Determination of the biaxial strain in the (110) plane that sets the maximum lasting d-shell moment of Mn2AlCo (F-43m)

Target: a maximum lasting d-shell moment of 3.02 μB for Mn2AlCo (F-43m), within 0.01 μB. Parameter: biaxial strain in the (110) plane. Method: PBEsol+DMFT in w2dynamics 1.1.5 on the bands of Quantum ESPRESSO 7.5. Geometry relaxation had been carried out with r2SCAN and was not repeated here. The DMFT results are for the paramagnetic state at 600 K. Calculations are available only at the following settings: -1.5, -0.75, 0, +0.75 and +1.5 %.

At −0.75 %, the calculated value is 3.08 μB. This is above the target. Since one run does not show which direction to take, a second run is made at +0.75 %. It gives 3.20 μB. A linear estimate from the last two points puts the target near −1.50 %. The run at −1.5 %, the closest available setting, gives 3.02 μB. This is within the tolerance, and the search ends.